Adjusting the uniaxial stress of Ni3PdSi4 (Pm) by varying the strain along [010] under uniaxial stress

Our question concerns Ni3PdSi4 (Pm): for which strain along [010] under uniaxial stress is its uniaxial stress equal to 2.8 GPa, within a tolerance of 0.2 GPa? We answer it by calculation, using VASP with PBEsol. It should be kept in mind that runs are possible at -2.4, -1.2, +1.2 and +2.4 % and at no other settings.

To begin with, we try -1.2 %, and the result is -0.6 GPa. Our result is too low, and we use what is known to decide the next step. As more stretching needs more tensile stress, the appropriate setting is +1.2 %. With it we obtain 1.4 GPa. A linear estimate from the last two runs places the target near +2.9 %. The closest setting we can use is +2.4 %, and there the result is 2.9 GPa. This lies within the tolerance, and we stop the search at this point.